Task: among 10 crystals of space group Pm-3m, find one with a density of states at the Fermi level of 0.59 states/eV per atom, within 0.04 states/eV per atom. Each candidate is calculated in turn with PBE in the unnamed plane-wave code.

Each candidate has a known volume per atom from earlier calculations. See the table.

\begin{tabular}{lr}
\hline
candidate & volume per atom (Å³) \\
\hline
NdB6 & 10.1 \\
LaB6 & 10.2 \\
Hf3NbC4 & 12.2 \\
Ta3NbC4 & 11.2 \\
Zr3NbC4 & 12.5 \\
Pt4C & 14.4 \\
YB6 & 9.8 \\
Ir4C & 13.5 \\
Ru4C & 12.8 \\
Fe4C & 10.6 \\
\hline
\end{tabular}

Earlier results for crystals of space group Pm-3m help here. In these, the density of states at the Fermi level is mostly higher when the volume per atom is larger.

First candidate: Zr3NbC4. Result: 0.22 states/eV per atom. This is too low, so we need a larger volume per atom. Ir4C has 13.5 Å³. Its result is 1.24 states/eV per atom. Draw a straight line through the last two results. It meets the target at a volume per atom of about 12.9 Å³. So we try Ru4C, whose volume per atom is 12.8 Å³. It gives 1.23 states/eV per atom. Result: no crystal found. The runs so far and the search rule place the volume per atom between 12.5 Å³ and 12.8 Å³. No untried candidate lies in that range. The closest value came from Zr3NbC4, with 0.22 states/eV per atom.